This search looked for the biaxial strain in the (0001) plane that gave Ba3SrNb2O9 (P6_3/mmc) a minimum direct gap of 3.97 eV, within 0.01 eV. The minimum direct gap was calculated with r2SCAN, using VASP. For this question, the available settings were -2.25, -1.5, -0.75 and 0 %, and each run used one of these values.

I started at 0 %, which gave 3.93 eV.

With the first result too low at the outermost setting, only one direction was left to search. I then ran -0.75 %, and it gave 3.97 eV. This was within the tolerance of the target, so the search ended.